## Finding the biaxial strain in the (0001) plane that gives GaIn3SbAs3 (R3m) its target density

We want the biaxial strain in the (0001) plane at which the density of GaIn3SbAs3 (R3m) comes to 5.347 g/cm³, give or take 0.007 g/cm³. Calculations with MACE-MPA-0 in MACE 0.3.16 should tell us. The settings available for runs are -1, -0.5, 0, +0.5 and +1 %, and only those.

We start at 0 % and get 5.310 g/cm³.

So far the result is too low. We know that stretching a crystal usually lowers its density, so that points to -0.5 % as the next setting. It gives 5.346 g/cm³. Good enough: it is inside the tolerance band around 5.347 g/cm³, so no further runs are needed.